The goal is an effective hole mass of 0.81 mₑ, with a tolerance of 0.08 mₑ, among 12 crystals of 5 elements. We work through them one by one with SCAN calculations in VASP 6.6.1. From earlier calculations, we already know the minimum direct gap of each candidate:

```
candidate	structure	minimum direct gap (eV)
RbZn2BO3F2	R32	4.40
ZrGeSn2Se4S4	C2	1.68
ZrAlAg2BO6	R3m	1.56
SiGeSn2Se4S4	C2	2.19
Mg2BeCd2HgSe6	Pm	1.46
Mg2BeCd2HgTe6	Pm	1.36
TiGeSn2Se4S4	C2	1.29
LaTiAlPbO6	F-43m	3.13
NaLiTaNbO6	R3	3.74
RbZn2BBr2O3	R32	4.45
Mg2BeCd2HgS6	Pm	2.03
RbZn2BCl2O3	R32	4.71
```

Among crystals of 5 elements, a larger minimum direct gap has mostly gone with a larger effective hole mass in earlier results, so we can use the minimum direct gap as a guide. The first candidate is Mg2BeCd2HgTe6, which gives 0.26 mₑ. Too low. We go to a larger minimum direct gap and take SiGeSn2Se4S4, whose minimum direct gap is 2.19 eV. That gives 0.81 mₑ. So this crystal is the match, and the search ends after two runs.